CoWP (Pnma): adjusting the share of W replaced by Mn to obtain a set mean nearest-neighbour distance

The aim of this part was to find the share of W replaced by Mn at which the mean nearest-neighbour distance of CoWP (Pnma) reached 2.2680 Å, within 0.0010 Å. To answer this, calculations were run with MACE-MPA-0 in MACE. We were able to run the calculations at 0, 25, 50, 75 and 100 % and at no other settings.

The search began at 50 %, with a result of 2.2571 Å. The value was below the target. Since one run could not show the direction, a second run was made at 25 %, which gave 2.2619 Å. The last step had not gone far enough, although the direction was correct. The next run, at 0 %, gave 2.2675 Å. This result was close enough to the target of 2.2680 Å, and the search was stopped after three runs.